### The minimum direct gap across crystals of space group P3m1 and the search for a target value

The task is to find, among 9 crystals of space group P3m1, a crystal whose minimum direct gap is 0.60 eV within 0.10 eV. The calculations use MS2 in GPAW. They are done one candidate at a time. Structure relaxation was done separately, with PBEsol.

Each candidate's mean atomic mass is known in advance, as follows:

```
candidate,mean atomic mass (u)
In3As2P,87.55
GaAlSb2,85.06
GaAlN2,31.18
AlIn3Sb4,107.31
ZnBeS2,34.63
GaAlAs2,61.64
GaAlP2,39.66
AlGaInAs3,72.72
LaYO3,55.16
```

We know something from earlier results. In crystals of space group P3m1, the minimum direct gap is mostly smaller when the mean atomic mass is higher. The search uses this. The first candidate is In3As2P. Its minimum direct gap comes out as 0.27 eV. Too low. The next choice is AlGaInAs3, whose mean atomic mass is lower, at 72.72 u. Its result is 0.56 eV. This is the crystal we were looking for. Its result matches the target, 0.60 eV.